At what share of Ga replaced by In does the band gap of AlGa3O6 (Cm) reach 1.537 eV, within 0.060 eV? This is determined by calculations with PBEsol in VASP 6.6.1. Runs can be carried out at the following settings only: 0, 33.3, 66.7 and 100 %.

The first run, at 66.7 %, gives 2.013 eV.

The result exceeds the target. To find which way to go, a further run is made at 0 %, which gives 2.706 eV.

The last step led away from the target. Turning to the other side, the run at 100 % gives 1.523 eV.

The target is 1.537 eV, and this result falls within the tolerance. The search ends after three runs.